The question is which of 14 crystals of space group R-3m that contain sulfur has an effective electron mass of 0.344 mₑ, to within 0.020 mₑ. The effective electron mass is calculated for one candidate at a time with VASP at the r2SCAN level. The table below lists the band gap of each candidate, taken from calculations carried out previously.

| candidate | band gap (eV) |
|---|---|
| KLuS2 | 2.71 |
| Rb2ZnSeSO6 | 4.41 |
| RbBiS2 | 1.68 |
| KSbS2 | 1.19 |
| ScCuS2 | 1.47 |
| NaYbS2 | 2.76 |
| SnPb4Te3S2 | 0.58 |
| MgHgS2 | 1.87 |
| Sn2Se3S | 0.66 |
| NaTlS2 | 1.04 |
| Sn2SO3 | 2.37 |
| YTlS2 | 1.78 |
| KYS2 | 2.76 |
| CsLaS2 | 2.84 |

Which candidate to try is decided with reference to crystals of space group R-3m that contain sulfur, for which earlier work shows that a larger band gap is mostly accompanied by a larger effective electron mass. We begin with CsLaS2, which gives 0.578 mₑ. To lower the result, a candidate with a smaller band gap is needed, and YTlS2 (1.78 eV) is calculated next, giving 1.018 mₑ. That YTlS2 moves the result away from the target indicates that the band gap is only a partial guide. The search is continued. The next candidate, SnPb4Te3S2, has a smaller band gap, namely 0.58 eV, since the last result was too high. Its value is 0.208 mₑ. The two most recent results, taken as lying on a straight line, indicate a band gap of approximately 0.78 eV. Sn2Se3S, with 0.66 eV, is closest to this and yields 0.335 mₑ. As the value lies within the tolerance of the target, this crystal is the one sought, found after four runs.